Among 10 crystals of three elements, the search is for one with a bulk modulus of 178.0 GPa within 8.0 GPa, using PET-OMat-S calculations in UPET 0.3.1, one candidate at a time. Listed below is the mean nearest-neighbour distance of every candidate, as obtained in earlier calculations.

```
candidate	mean nearest-neighbour distance (Å)
Sc4In3N7 (C2/m)	2.258
NiPtSi (I-4m2)	2.397
CoRuB (Fmmm)	2.229
In8P3N5 (P3m1)	2.285
Ta2MoC3 (P-3m1)	2.216
CdPbP2 (I-42d)	2.612
Zr2NiPt (Amm2)	2.725
Al3Sb2As (P-4m2)	2.606
NiPtRh2 (P3m1)	2.622
CuAuSn2 (P-6m2)	2.677
```

In earlier results for crystals of three elements, the bulk modulus is mostly lower where the mean nearest-neighbour distance is larger. This is used to choose the next candidate. The first candidate is CoRuB, with a bulk modulus of 258.5 GPa. This is too high, so a crystal with a larger mean nearest-neighbour distance is next: NiPtSi, with 2.397 Å. It gives 182.9 GPa. Thus the crystal being looked for is found after two runs.